Tuning the density of Ni2AsBr (P-6m2) by pressure

At which pressure does Ni2AsBr (P-6m2) have a density of 7.84 g/cm³, within 0.04 g/cm³? This is determined with WC calculations in SIESTA. Calculations can be set up at 0, 5, 10 and 15 GPa and at no other settings.

Starting at 0 GPa gives 7.30 g/cm³. The current value is too low, and pressure raises the density. The search therefore moves to 10 GPa. The result there is 7.85 g/cm³. That meets the target within the tolerance. The search stops here after two runs. An interpolation between runs puts the exact value of 7.84 g/cm³ near 9.82 GPa.